We want the share of Sn replaced by Ge that brings the lattice parameter b of SiSn (C2/m) to 4.096 Å, with a tolerance of 0.020 Å. To find it, we run calculations with PET-MAD-S 1.6 in UPET at several settings. Keep in mind that results can be obtained for 0, 25, 50, 75 and 100 % only, so those are the settings we can check.

Our first try is at 75 %, and it comes out at 4.004 Å. The result falls short, and we do not yet know which way to move. Trying 25 % gives 4.177 Å. A straight line through the last two runs reaches the target at about 48 %. The nearest available setting is 50 %, and it gives 4.087 Å. The result falls within the tolerance, so the search is finished after three runs.

The runs described above are summarised below, from first to last.

\begin{tabular}{lr}
\hline
share replaced (\%) & b (Å) \\
\hline
75 & 4.004 \\
25 & 4.177 \\
50 & 4.087 \\
\hline
\end{tabular}